The mean nearest-neighbour distance of RbTiPBr2 (P-6m2) as a function of share of Rb replaced by K: locating the target

We want the share of Rb replaced by K at which the mean nearest-neighbour distance of RbTiPBr2 (P-6m2) comes to 2.6220 Å, give or take 0.0007 Å, and we are finding it with PBEsol in GPAW 26.7.0. We can carry out the calculations at 0, 33.3, 66.7 and 100 %, and at no other settings.

At 100 %, the starting point, the result is 2.6208 Å. A value that is too low from the very end of the range narrows things down to one side. Our next run therefore used 66.7 %, and it returned 2.6225 Å.

With that inside the tolerance, we can stop. The search used two runs altogether. For exactly 2.6220 Å, interpolation between the runs gives a setting of about 76.5 %.